# Crystals with the zinc-blende structure screened for a target elastic constant C44

Task: among 12 crystals with the zinc-blende structure, find one with an elastic constant C44 of 69.2 GPa ± 2.0 GPa. Candidates are calculated one by one with RPBE in SIESTA.

Earlier calculations give the volume per atom of all candidates. They are collected in the following table.

\begin{tabular}{lr}
\hline
candidate & volume per atom (Å³) \\
\hline
SiC & 10.71 \\
WC & 13.16 \\
CdTe & 38.53 \\
GaAs & 25.15 \\
GeSn & 31.61 \\
MgTe & 35.88 \\
HgSe & 30.89 \\
CdS & 27.39 \\
TiC & 13.48 \\
HgTe & 36.74 \\
SiGe & 22.85 \\
ZnTe & 30.54 \\
\hline
\end{tabular}

The selection was guided by earlier results for crystals with the zinc-blende structure, according to which those with a larger volume per atom mostly have a lower elastic constant C44. Starting with CdTe, an elastic constant C44 of 15.4 GPa is obtained. Below target, hence a candidate with a smaller volume per atom: ZnTe (volume per atom 30.54 Å³) gives 29.8 GPa. To raise the value, GaAs is calculated (volume per atom 25.15 Å³, smaller): 51.0 GPa. Linear estimate: volume per atom about 20.52 Å³. The closest remaining candidate is SiGe, at 22.85 Å³. Result: 69.7 GPa. This matches the target within the tolerance, and the search ends with this crystal.